For Se (P3_221), we seek the biaxial strain in the (10-10) plane at which the minimum direct gap comes to 0.89 eV within 0.02 eV, using PBE+D3(BJ) calculations in Quantum ESPRESSO. Calculations are available only at -3.6, -2.4, -1.2 and 0 %, so the answer must be chosen from these settings.

The first run, at −1.2 %, gives 0.61 eV. This is too low, and one run does not show which way to go, so a second run follows at 0 %. It gives 0.51 eV. The last two points, joined by a straight line, meet the target at roughly −4.6 %. The closest available setting is −3.6 %, with a result of 0.88 eV. This agrees with the target of 0.89 eV within the tolerance, so the search ends after three runs.